Target: a band gap of 1.755 eV for MgZn2O3 (P-3m1), within 0.020 eV, to be reached by adjusting the pressure. Runs use PBE in the unnamed plane-wave code. Runs are possible only at 0, 3, 6, 9 and 12 GPa.

A first calculation at 6 GPa yields 1.933 eV.

Too high, with no direction known from one run. Second run at 0 GPa: 1.743 eV. Target reached within the tolerance after two runs, so no further runs are needed.